The task is to find, among 11 films with (11-20) faces that contain antimony, a crystal with an ionisation energy of 5.237 eV. The tolerance is 0.020 eV. The calculations use PBEsol in VASP 6.6.1, one candidate at a time. All structures had already been relaxed with PBE. This is a different method from the one used for the values.

The table below gives the band gap for each candidate. These values come from earlier calculations.

```
candidate,crystal structure,film,band gap (eV)
GaAlSb2(11-20),R3m,13.2 Å,0.6
BaSb2O6(11-20),P-31m,10.8 Å,2.1
GaInSbAs(11-20),P3m1,6.6 Å,0.7
AlGaSbAs(11-20),P3m1,6.3 Å,0.4
GaIn2Sb2As(11-20),P3m1,9.0 Å,0.7
Al2Ga2SbAs3(11-20),R3m,10.4 Å,0.6
AlGa2SbAs2(11-20),P3m1,8.4 Å,0.9
InAlSb2(11-20),P3m1,4.5 Å,1.5
Ga2BiSb(11-20),R3m,8.9 Å,0.3
InSb(11-20),wurtzite,7.0 Å,0.7
B2SbAs(11-20),P3m1,3.6 Å,0.9
```

Earlier results for films with (11-20) faces that contain antimony show a pattern. Those with a larger band gap mostly have a higher ionisation energy. This guides our choice among them.

1. InSb(11-20) is the first candidate. It gives an ionisation energy of 4.958 eV.
2. The result is too low. The search moves to a larger band gap. The next candidate is B2SbAs(11-20), at 0.9 eV. It yields 5.247 eV.

This value is close enough to 5.237 eV. The search is complete after two runs.